Adjusting the strain along [001] under uniaxial stress to obtain the required mean nearest-neighbour distance in Al3InN4 (I4/mmm)

This section determines, by SevenNet-l3i5 calculations in SevenNet 0.13.0, the strain along [001] under uniaxial stress that brings the mean nearest-neighbour distance of Al3InN4 (I4/mmm) to 2.083 Å with a tolerance of 0.002 Å. The available runs are restricted to -1.2, 0, +1.2 and +2.4 %.

The search begins at −1.2 %, where the value is 2.035 Å. The value so far is too low. Since stretching a crystal usually moves its atoms apart, the next setting lies on the side this indicates, and 0 % gives 2.054 Å. The step helped but fell short, and so +1.2 %, beyond it, is tried next. It gives 2.073 Å. The change was in the right direction but too small. A run further along, at +2.4 %, gives 2.083 Å. With this the target of 2.083 Å is met to within tolerance, and no further runs are needed.